From a pool of 14 crystals of space group Pm, one candidate at a time is calculated with MACE-MPA-0+D3(BJ) in MACE 0.3.16, with the goal of finding a volume per atom of 13.32 Å³ to within 0.70 Å³. Known values of the mean atomic mass for all candidates are summarised as follows.

\begin{tabular}{lr}
\hline
candidate & mean atomic mass (u) \\
\hline
HfSi4GeN8 & 34.0 \\
ZrTiP2Cl2 & 45.3 \\
W3MoTe2Se2S4 & 99.1 \\
Ga2In2As3P & 78.1 \\
Ga5InAs3P3 & 65.1 \\
Li6AsPO8 & 17.2 \\
Bi2Sb2TeSe2S3 & 104.3 \\
ScAl2InN4 & 33.7 \\
GaIn5As6 & 91.1 \\
PtSn3Se3S5 & 79.0 \\
Bi3SbTe6 & 151.4 \\
Sn2SeS3 & 68.8 \\
Si2GeSn3N8 & 42.6 \\
AlGaIn2Sb3As & 95.8 \\
\hline
\end{tabular}

Earlier results for crystals of space group Pm indicate that those with a higher mean atomic mass mostly also have a larger volume per atom, and this trend guides the choice of candidates. The search starts with Bi2Sb2TeSe2S3, yielding 26.98 Å³. Since the result lies above the target, the next candidate should have a lower mean atomic mass. The choice is HfSi4GeN8 (34.0 u), giving 11.65 Å³. A straight line through the last two results places the target at a mean atomic mass of about 41.7 u. Of the remaining candidates, Si2GeSn3N8 (42.6 u) comes closest and gives 13.66 Å³. This crystal thus satisfies the target, and the search ends after three runs in total.